### Selecting a crystal from the crystals of four elements by its longitudinal speed of sound

We sought which of 13 crystals of four elements has a longitudinal speed of sound of 6.98 km/s, within 0.10 km/s, calculating the longitudinal speed of sound one candidate at a time with PET-OMat-S+D3(BJ) in UPET 0.3.1. Earlier calculations provide the mean nearest-neighbour distance for every candidate, as summarized below.

```
candidate    structure  mean nearest-neighbour distance (Å)
Cs2NaAlCl6       Fm-3m                                2.649
AlGaInAs3           P1                                2.482
Al3GaCd2Se8         C2                                2.444
GaIn4AsP4           Cm                                2.486
YScIn2N4          P4mm                                2.260
Y2Ni2SiTe          R3m                                2.588
AlGa7As6P2          R3                                2.400
Ti2TaVO8            Cm                                1.882
Zn3HgSeS3           Pm                                2.381
YAlIn2N4          Ama2                                2.014
CdCu2SiTe4        Aem2                                2.576
AlGa4In2N7        Imm2                                1.991
AlInBN3           P2_1                                1.732
```

In earlier results for crystals of four elements, crystals with a larger mean nearest-neighbour distance mostly had a lower longitudinal speed of sound, which guides the selection here.

Calculated first, Cs2NaAlCl6 has a longitudinal speed of sound of 3.65 km/s. As the result is too low, YAlIn2N4 was taken next because of its smaller mean nearest-neighbour distance, 2.014 Å, and it gives 5.96 km/s. On a linear estimate, the target should be met at a mean nearest-neighbour distance near 1.734 Å. AlInBN3, with a mean nearest-neighbour distance of 1.732 Å, is the nearest of the remaining crystals and gives 8.44 km/s. A linear estimate from the last two results places the target near a mean nearest-neighbour distance of 1.898 Å. The closest remaining candidate is Ti2TaVO8, with 1.882 Å. It gives 7.16 km/s. On a linear estimate from the two most recent results, the target corresponds to a mean nearest-neighbour distance near 1.903 Å. The closest remaining candidate is AlGa4In2N7, at 1.991 Å. Its result is 6.78 km/s. The search therefore concludes without finding a suitable crystal. According to the guiding rule and the values obtained so far, the mean nearest-neighbour distance of the wanted crystal should lie between 1.882 Å and 1.991 Å, but every untried candidate lies outside this window. The nearest value, 7.16 km/s, was found for Ti2TaVO8.